**Screening crystals that contain gallium for a target maximum zone-centre phonon frequency without LO shift**

Using PBEsol in the unnamed code, I went through 13 crystals that contain gallium one at a time to find one with a maximum zone-centre phonon frequency without LO shift of 767.0 cm⁻¹, allowing 20.0 cm⁻¹.

I started from the mean nearest-neighbour distance values that earlier calculations had produced for the candidates:

| candidate | mean nearest-neighbour distance (Å) |
|---|---|
| AlGaRu2 (P4/mmm) | 2.5816 |
| Al7GaAs8 (P-4m2) | 2.4557 |
| Sc4GaN5 (Immm) | 2.1940 |
| TaGaO4 (P2/c) | 1.9300 |
| Ga3Sn (Cm) | 2.5472 |
| GaIn5SbN5 (P3m1) | 2.1575 |
| AlGaIn4P6 (Cm) | 2.4593 |
| GaSbAsN (Pmm2) | 2.2138 |
| AlGa5SbN5 (P3m1) | 1.9984 |
| AlGaInP3 (P3m1) | 2.3867 |
| Ga6AsPN4 (P3m1) | 2.0332 |
| Ga3AsP2 (P3m1) | 2.3684 |
| ScGaN2 (R-3m) | 2.1613 |

I relied on a trend seen in earlier results for crystals that contain gallium: a larger mean nearest-neighbour distance mostly came with a lower maximum zone-centre phonon frequency without LO shift.

The search began with AlGaIn4P6, for which I got 404.5 cm⁻¹.

That was too low, so I took a crystal with a smaller mean nearest-neighbour distance next: Ga6AsPN4, with a mean nearest-neighbour distance of 2.0332 Å. It gave 636.4 cm⁻¹.

The result was below the target, so the next candidate needed a smaller mean nearest-neighbour distance. I chose TaGaO4 (1.9300 Å), which gave 820.5 cm⁻¹.

A linear estimate from the previous two results put the target at a mean nearest-neighbour distance near 1.9600 Å. Next was AlGa5SbN5, whose mean nearest-neighbour distance of 1.9984 Å was the closest left, and it came out at 760.0 cm⁻¹.

The result was within the tolerance, so the search among the crystals ended here after four runs.